In this example, runs with Stillinger-Weber in LAMMPS are made at different settings of biaxial strain in the (0001) plane until the mean nearest-neighbour distance of ZnTe (wurtzite) lies within 0.0020 Å of 2.6252 Å. Only the settings -3.6, -2.4, -1.2 and 0 % can be computed.

At 0 %, the starting point, the result is 2.6418 Å. Result so far: too high. Physical basis for the next step: stretching a crystal usually moves its atoms apart. Next setting: -2.4 %, giving 2.6108 Å. A linear estimate gives about -1.3 %. The next run uses the nearest available setting, -1.2 %, and yields 2.6258 Å. The result lies within the tolerance of the target value, and the search stops after three runs.

All runs described above are collected in the following table in the order of execution.

```
strain (%),mean nearest-neighbour distance (Å)
0,2.6418
-2.4,2.6108
-1.2,2.6258
```